# A wanted volume per atom sought among crystals of space group P-6m2

To identify which of 11 crystals of space group P-6m2 reaches a volume per atom of 15.072 Å³, within 0.400 Å³, the candidates are calculated in turn with optB86b-vdW in VASP 6.6.1. The table below gives the mean atomic mass, which is known beforehand for each candidate.

| candidate | mean atomic mass (u) |
|---|---|
| ScBN2 | 21 |
| AlBN2 | 16 |
| ZnCd2O3 | 56 |
| GaBPN | 31 |
| Ti4ZnSnN2 | 50 |
| AlB3N4 | 14 |
| ReAsF | 93 |
| TaTeS | 114 |
| ZnGeN2 | 42 |
| CuSiN2 | 30 |
| SiGe2C | 46 |

It is known from earlier results for crystals of space group P-6m2 that the volume per atom is mostly larger when the mean atomic mass is higher. The search is directed accordingly. The first candidate is CuSiN2, for which a volume per atom of 10.835 Å³ is obtained. As the value is too low, ZnCd2O3 is calculated next, its mean atomic mass being higher at 56 u. The result is 14.458 Å³. The value lies below the target. The next candidate, ReAsF, has a higher mean atomic mass (93 u) and yields 14.847 Å³. This crystal is therefore the one sought, and the search is ended.